The task: among 11 crystals of space group Cmmm that contain molybdenum, find one with a Fermi velocity of 5.8 ×10⁵ m/s, within 0.2 ×10⁵ m/s. Each candidate is calculated in turn with LDA in SIESTA.

Earlier calculations give the mean nearest-neighbour distance of each candidate. The table lists them.

```
candidate  mean nearest-neighbour distance (Å)
TaMo                                    2.7207
WMo                                     2.7038
AlCo2Mo                                 2.5093
TiCo2Mo                                 2.5526
TiMo3                                   2.6779
AlMo                                    2.6599
NbMo3                                   2.6935
AgMo                                    2.6237
TaCo2Mo                                 2.6006
Co2WMo                                  2.5847
NbMo                                    2.7429
```

Earlier results for crystals of space group Cmmm that contain molybdenum show a trend. Those with a larger mean nearest-neighbour distance mostly have a higher Fermi velocity. This guides the choice.

For NbMo3, the first candidate, the calculation gives 7.3 ×10⁵ m/s. Above target, so the search turns to a smaller mean nearest-neighbour distance. AgMo has 2.6237 Å and gives 5.8 ×10⁵ m/s. The result matches 5.8 ×10⁵ m/s within the tolerance. The search among the crystals stops here.